Si2Ge3SnN8 (Pm): setting mean nearest-neighbour distance by strain along [010] under uniaxial stress

Search over strain along [010] under uniaxial stress for Si2Ge3SnN8 (Pm). Target mean nearest-neighbour distance: 1.8078 Å ± 0.0004 Å. Method SevenNet-0, program SevenNet. Only -1.6, -0.8, 0, +0.8 and +1.6 % are open for calculation.

Run 1: 0 %, result 1.8101 Å.

Current result: too high. Because stretching a crystal usually moves its atoms apart, -1.6 % is the setting to try next. The run gives 1.8055 Å.

Drawing a line through the last two results gives about -0.80 %. At -0.8 % the result is 1.8077 Å.

The target is met within tolerance after three runs. No further runs.